Among 13 crystals that contain hafnium, we searched for one with a density of 7.70 g/cm³, within 0.40 g/cm³, calculating the density with r2SCAN-L in VASP 6.6.1 for one candidate at a time.

The table below gives the known mean atomic mass of each candidate.

| candidate | mean atomic mass (u) |
|---|---|
| Hf3TiN4 (Pmmm) | 79.9 |
| Hf3Pt (Pm-3n) | 182.6 |
| Y3HfN4 (Cmmm) | 62.7 |
| HfMoSi2C4 (P3m1) | 47.3 |
| ZrHf2N2 (R3m) | 95.2 |
| Hf2AlN (P6_3/mmc) | 99.5 |
| HfW2N (Cmmm) | 140.0 |
| HfV2SiC4 (P3m1) | 44.6 |
| HfMoN2 (P312) | 75.6 |
| HfSiO4 (I4_1/amd) | 45.1 |
| MgHfN2 (P3m1) | 57.7 |
| HfGaAu (half-Heusler) | 148.4 |
| HfW2 (cubic Laves) | 182.1 |

Candidates were chosen according to earlier findings for crystals that contain hafnium, in which a higher mean atomic mass mostly accompanied a higher density.

1. The first candidate was Hf2AlN, with a calculated density of 10.61 g/cm³.
2. The value lay above the target, and the search moved to a lower mean atomic mass. The candidate MgHfN2, with a mean atomic mass of 57.7 u, gave 7.77 g/cm³.

The search among crystals ended here, as this candidate matched the target within the tolerance.